## Matching a target heat capacity at 300 K within crystals that contain vanadium

This search covers 12 crystals that contain vanadium. The target heat capacity at 300 K is 18.7 J/(K·mol of atoms), within 0.3 J/(K·mol of atoms). Candidates are calculated one after the other with PET-OMAD-S in UPET 0.3.1. Known mean atomic mass of the candidates:

| candidate | mean atomic mass (u) |
|---|---|
| VPt (Pmma) | 123 |
| Nb3V (Fm-3m) | 82 |
| Zr2VB6 (R-3m) | 33 |
| VCoSi (half-Heusler) | 46 |
| TaV3 (Fm-3m) | 83 |
| YVO4 (I4_1/amd) | 34 |
| Ta2VN3 (P-6m2) | 76 |
| VW3 (Fm-3m) | 151 |
| VSi2 (I4/mmm) | 36 |
| VPd2 (Immm) | 88 |
| VPt (P4/mmm) | 123 |
| VN (WC type) | 32 |

Earlier data on crystals that contain vanadium: mean atomic mass and heat capacity at 300 K mostly rise together. So a higher mean atomic mass points to a higher heat capacity at 300 K. This guides the selection. Run 1 is for VSi2. It gives 21.4 J/(K·mol of atoms). The last result is too high, so the search moves to a lower mean atomic mass. VN (32 u) gives 16.8 J/(K·mol of atoms). Below the target. Next candidate: YVO4, with a higher mean atomic mass of 34 u. Result: 18.7 J/(K·mol of atoms). It matches 18.7 J/(K·mol of atoms) within the tolerance. The search ends with this crystal.